**Search over thickness of a film with (11-20) faces for a target mean nearest-neighbour distance of BP (wurtzite)**

Calculations with PBE in VASP are used to find the thickness of a film with (11-20) faces at which the mean nearest-neighbour distance of BP (wurtzite) comes to 1.9036 Å, within 0.0020 Å. Only the settings 4.8, 8, 11.2 and 14.4 Å are available for the runs.

A first run was made at 14.4 Å, giving 1.9335 Å. The first run used an extreme setting and gave too high a value. The search can therefore proceed in one direction only, and 11.2 Å is selected next. The result is 1.9256 Å. Since the last step moved in the right direction but fell short, a run further on, at 4.8 Å, was made and gave 1.9029 Å. The result lies within the tolerance of the target, and no further runs are made. In total, three runs were required.